Task: find the pressure at which the Debye temperature of NaYS2 (R-3m) reached 384.87 K, within 1.00 K. Calculations were run with PBEsol in VASP. We could run the calculations at 0, 0.5, 1 and 2 GPa, and at no other settings.

The series began at 0 GPa, with a result of 364.80 K. The result of the first run, made at an end of the range of settings, was too low. That left only the settings on one side. 0.5 GPa was tried next and gave 370.26 K. A linear estimate placed the target at about 1.84 GPa. The run was made at 2 GPa instead, as the nearest possible setting, and gave 385.53 K. This result was close enough to the target of 384.87 K, within the tolerance, and the search was finished.

All runs described above are listed below in the order they were made.

```
pressure (GPa)	elastic Debye temperature (K)
0	364.80
0.5	370.26
2	385.53
```